Which strain along [100] under uniaxial stress gives Cu2SiS3 (Cmc2_1) a transverse strain of 0.485 %, within 0.060 %? We answer this with r2SCAN+rVV10 calculations in the unnamed code. We restrict the search to -2, -1, +1 and +2 %, since these are the only settings at which a run is possible.

Our first setting is +2 %. It gives -0.568 %. The value so far is too low. Since a crystal that is stretched in one direction usually shrinks across it, we move to +1 %, which gives -0.285 %. If we draw a straight line through the last two results, it hits the target near -1.7 %. At -2 %, the nearest setting, we obtain 0.589 %. The target lies between the results at -2 % and +1 %, so we run next at -1 %, between the two. It gives 0.294 %. Settings -2 % and -1 % are neighbours, and their results bracket 0.485 %. Neither result is close enough. We report -2 % as the closest, at 0.589 %, and a linear interpolation puts the target near -1.6 %.